Which of 11 crystals of three elements has a mean nearest-neighbour distance of 2.594 Å, within 0.040 Å? I calculate the mean nearest-neighbour distance with PBEsol in VASP, one candidate at a time.

Each candidate's mean atomic mass is known beforehand and appears below.

| candidate | mean atomic mass (u) |
|---|---|
| K5Sr2Bi3 (I4/mmm) | 99.77 |
| Cd4Sb2O (I4/mmm) | 101.31 |
| Al2CS (R3m) | 24.51 |
| Zn6Se5S (C2/m) | 68.27 |
| CaY2Se4 (P2/m) | 76.25 |
| ZrSO (I-4m2) | 46.43 |
| Ti2Nb3N5 (I4/mmm) | 44.45 |
| Li2CdSb (Heusler) | 62.01 |
| MgFe2O4 (spinel) | 28.57 |
| NiIrRu2 (P-6m2) | 113.26 |
| W3GeO8 (Pmmm) | 62.68 |

I chose candidates with this in mind: among crystals of three elements, earlier results show that the mean nearest-neighbour distance is mostly larger where the mean atomic mass is higher.

For Ti2Nb3N5, the first candidate, I get 2.130 Å.

That is too low, so I take a crystal with a higher mean atomic mass next: CaY2Se4, with 76.25 u. It gives 2.834 Å.

A linear estimate gives a mean atomic mass of about 65.41 u. The nearest remaining candidate is W3GeO8 with 62.68 u, and its result is 1.940 Å.

A linear estimate from the last two results points to a mean atomic mass near 72.61 u. The closest remaining candidate is Zn6Se5S, at 68.27 u, which gives 2.569 Å.

This is the crystal I was looking for.